Calculations (PBEsol, GPAW) are used to find at which strain along [0001] under uniaxial stress the mean nearest-neighbour distance of GaAlAs2 (R3m) equals 2.430 Å, to within 0.002 Å. Calculations can be carried out at -4.5, -3, -1.5 and 0 % and at no other settings.

At 0 %, 2.461 Å is obtained. Result so far: too high. It is known that stretching a crystal usually moves its atoms apart. Accordingly, -1.5 % was run next and gave 2.446 Å. The linear estimate is about -3.1 %. Nearest setting: -3 %. Result: 2.429 Å. This is within the tolerance, and the search ends.